Among 13 crystals of two elements, I want the one whose bulk modulus comes to 155 GPa within 8 GPa. The bulk modulus is calculated with PET-OMAD-S in UPET, candidate by candidate. The volume per atom of every candidate is known from earlier calculations. I list them here.

| candidate | volume per atom (Å³) |
|---|---|
| NbGe2 (I4/mmm) | 15.965 |
| ZrTe (WC type) | 23.400 |
| Ta3Au (Fm-3m) | 17.298 |
| NbW3 (P2/m) | 16.098 |
| Al3In (Cu3Au type) | 18.623 |
| CaSe (rock salt) | 25.255 |
| NbN (I4_1md) | 10.681 |
| Zr3Hf (Imm2) | 22.263 |
| SnC (wurtzite) | 15.944 |
| Nb5Sn3 (I4/mcm) | 19.029 |
| Au3Pt5 (I4/mmm) | 15.669 |
| MgBe3 (P-6m2) | 11.496 |
| V2Ga (I4/mmm) | 13.511 |

My choice follows earlier results for crystals of two elements, in which a larger volume per atom mostly came with a lower bulk modulus.

The first crystal I calculate is ZrTe, with a bulk modulus of 100 GPa.

That is below the target. I move to a smaller volume per atom and take Nb5Sn3 (19.029 Å³), which gives 157 GPa.

That is the one. I stop here.